Screening crystals that contain aluminium for a target value of bulk modulus

The task is to find one of 10 crystals that contain aluminium whose bulk modulus is 245.8 GPa, within 4.0 GPa. The bulk modulus is obtained from calculations with r2SCAN in VASP 6.6.1, made for a single candidate at a time. Previous calculations have already established the volume per atom of the candidates, and these values are listed here.

| candidate | structure | volume per atom (Å³) |
|---|---|---|
| Al2InSbAs2 | P3m1 | 26.68 |
| Y3AlN4 | Pm | 15.66 |
| AlAgS2 | P3m1 | 18.29 |
| AlAs | NiAs type | 18.06 |
| AlGaO3 | R3c | 9.07 |
| Al3GaFe2 | C2 | 12.53 |
| Al4AsP3 | Pm | 21.06 |
| MgAlAg2 | Heusler | 16.81 |
| LaAlHg2 | Heusler | 24.44 |
| AlGa2P3 | I-4m2 | 20.32 |

Earlier results for crystals that contain aluminium show that those with a larger volume per atom mostly have a lower bulk modulus. This guides the choice among the candidates.

1. A first calculation, for AlAs, gives 93.7 GPa.
2. To raise the result, a crystal with a smaller volume per atom is chosen, namely AlGaO3 at 9.07 Å³, and it yields 245.4 GPa.

With this value inside the tolerance, the crystal in question has been found.